Aim: find which of 10 crystals that contain gallium reaches a bulk modulus of 146.3 GPa, give or take 6.0 GPa. Method PET-OMat-S, program UPET 0.3.1, one crystal at a time.

Earlier calculations give the following formation energy for the candidates:

| candidate | structure | formation energy (eV/atom) |
|---|---|---|
| Al6GaBN8 | F-43m | -1.1584 |
| Ga2BiAs | P3m1 | -0.0760 |
| ScGa3In2N6 | Cm | -0.4758 |
| GaIn2As3 | P3m1 | -0.2394 |
| Al2Ga4As5P | Cm | -0.3959 |
| ScAlGa2N4 | R3m | -0.7842 |
| HfCrGa4 | Pmmm | -0.0437 |
| Al3GaPd2 | Fmm2 | -0.4954 |
| GaBP2 | P-4m2 | -0.1958 |
| YAl2GaN4 | Cm | -1.0723 |

My choice follows earlier results for crystals that contain gallium, in which a higher formation energy mostly came with a lower bulk modulus.

Run 1 is GaBP2, giving 110.5 GPa.

That is below the target. I move to a lower formation energy and take ScGa3In2N6 (-0.4758 eV/atom), which gives 141.5 GPa.

That is the one. I stop here.